Tuning the lattice parameter a of CsF (rock salt) by pressure

At what pressure is the lattice parameter a of CsF (rock salt) equal to 5.82 Å, within 0.01 Å? We answer with PBEsol runs in Quantum ESPRESSO 7.5. Runs are possible only at 0, 1, 2 and 3 GPa.

Start at 0 GPa: the result is 5.94 Å. So far the result is too high, and pressure usually shortens the lattice parameters. This points to 1 GPa, which gives 5.87 Å. The last two runs, joined by a straight line, meet the target at about 1.7 GPa. At 2 GPa, the nearest setting, the result is 5.82 Å. The result meets the target 5.82 Å within the tolerance, so no further run is needed.